Our task is to find the pressure at which CaCrO4 (I4_1/amd) has a density of 3.537 g/cm³, within 0.020 g/cm³. We shall do this by running PBEsol calculations in Quantum ESPRESSO. We are limited to a fixed set of settings here, namely 0, 2.5, 5 and 10 GPa, so no other values can be chosen.

Our first calculation is at 5 GPa. The result is 3.380 g/cm³.

At the moment the value is too low. It helps to recall that pressure raises the density. Following this, we choose 10 GPa, and the result is 3.529 g/cm³. This is near enough to 3.537 g/cm³, so we stop after two runs.